**Screening crystals of four elements by effective hole mass**

Which of 12 crystals of four elements comes to an effective hole mass of 2.7 mₑ, within 0.1 mₑ, is found by calculating the candidates one after another with PBEsol in the unnamed plane-wave code.

The table below gives the band gap for each candidate, taken from earlier calculations.

```
candidate    structure  band gap (eV)
Ba2GaIn3O8          P3            1.6
KTl2AsO4         I-42m            0.5
AlGa3As2P2         P-1            0.4
SiGeSn2O8         Cmmm            1.4
Al2Ga2InN5        Imm2            1.5
Mg2Zn4Te3S3         Cm            0.7
LaSc2BiO6          R32            1.9
Zn4TeSe2S           Pm            0.9
ScAl2Ga3As6       P3m1            0.8
Sn4P4I3Br           Cm            0.3
TiZn2GeO6           R3            2.6
Ge3TeSeS          P3m1            0.4
```

For crystals of four elements, earlier results suggest a useful rule: where the band gap is larger, the effective hole mass is mostly larger too. This helps decide which candidate to try. The first candidate is ScAl2Ga3As6, whose effective hole mass comes out at 0.3 mₑ. Too low, so we move to a larger band gap. The choice is TiZn2GeO6, whose band gap is 2.6 eV, and its result is 2.7 mₑ. This is close enough to the target of 2.7 mₑ, so this crystal is the one the search was looking for, found after two runs.